Our question: which of 12 crystals that contain oxygen has a degree of spin polarisation near the Fermi level of 53 %, within 3 %? We calculate the degree of spin polarisation near the Fermi level for one candidate at a time, with r2SCAN in the unnamed code. Keep in mind where the structures come from. They were relaxed earlier with PBEsol. We already know the mean atomic mass for every candidate. Here it is:

```
candidate,structure,mean atomic mass (u)
NbVO4,Cmmm,35
BaRuO3,cubic perovskite,57
CaRuO3,cubic perovskite,38
SrFeTeO,Cmcm,72
SrCaRu2O6,P4/mmm,43
KLaCrO3,Imm2,46
Y2AlCoO6,P-6m2,36
SrRuO3,cubic perovskite,47
TaVO4,Cmmm,49
Y2CoNiO6,P-6m2,39
VO2,rutile,28
VO2,P4_2/mnm,28
```

Here a rule from crystals that contain oxygen helps. As the mean atomic mass goes up, the degree of spin polarisation near the Fermi level mostly goes down in these crystals. We choose accordingly.

The first candidate is SrRuO3. Its degree of spin polarisation near the Fermi level comes out at 67 %. Too high, so the next pick has a higher mean atomic mass. That is TaVO4, at 49 u, and it comes out at 97 %. The result for TaVO4 moved away from the target. This goes against the rule of thumb. So the mean atomic mass is not all that counts. We carry on. Since the value exceeds the target, the next candidate should have a higher mean atomic mass. This is SrFeTeO, at 72 u, which yields 7 %. From a straight line through the last two results, we expect the target near a mean atomic mass of 60 u. Among those left, BaRuO3 is nearest, with 57 u. There we get 52 %. We have found the crystal we were looking for. The search is over.